# Finding the thickness of a film with (001) faces at which MgH2 (rutile) reaches a given band gap

Exercise: at which thickness of a film with (001) faces does the band gap of MgH2 (rutile) reach 3.408 eV, within 0.003 eV? We answer this with PBE calculations in GPAW 26.7.0. Consider only 6, 9, 12 and 15 Å, since runs at any other setting are not possible here.

The run at 9 Å returns 3.431 eV. The result exceeds the target. With only one run the direction is unknown, so we calculate at 6 Å as well and obtain 3.590 eV. The value moved away from the target, so we turn to 12 Å on the other side. The result is 3.408 eV. This meets the target of 3.408 eV within the tolerance. The search ends after three runs.

For reference, every run is collected in the following table, in order of execution.

```
thickness (Å),band gap (eV)
9,3.431
6,3.590
12,3.408
```